Which of 16 crystals of space group I-4 has a minimum direct gap of 1.5 eV, within 0.1 eV? The minimum direct gap is calculated with LDA in SIESTA, one candidate at a time. Before these calculations, all structures had been relaxed with PBEsol.

The mean atomic mass is already known for each candidate:

| candidate | mean atomic mass (u) |
|---|---|
| ZrSi2GeO8 | 29.00 |
| Ga2CdS4 | 54.30 |
| ZnAl2Te4 | 89.96 |
| NaLi3H8N4 | 6.74 |
| Si5CN8 | 18.89 |
| Al2CdS4 | 42.09 |
| HfSnSe4 | 102.18 |
| Li2CdSiSe4 | 58.78 |
| SiGe5N8 | 35.95 |
| Zr2TiSiO8 | 32.20 |
| Zr2HfSnS8 | 61.34 |
| NaLiAsPN4 | 23.98 |
| Ga2CdSe4 | 81.11 |
| Li3AgH8N4 | 12.05 |
| In2CdS4 | 67.18 |
| HfSnS4 | 70.91 |

Earlier results for crystals of space group I-4 show that those with a higher mean atomic mass mostly have a smaller minimum direct gap. This trend guides the choice of candidates, and it applies only to crystals of space group I-4. The search begins with ZrSi2GeO8, whose minimum direct gap comes out at 2.3 eV. Above target, so a higher mean atomic mass is needed. Ga2CdS4, at 54.30 u, gives 2.2 eV. Too high: the search moves to a higher mean atomic mass, choosing Ga2CdSe4 (81.11 u). The result is 1.3 eV. A linear estimate through the last two points gives a mean atomic mass of about 75.15 u, so HfSnS4, at 70.91 u, is next. It yields 1.5 eV. The value lies within the tolerance, so this crystal is the answer to the search.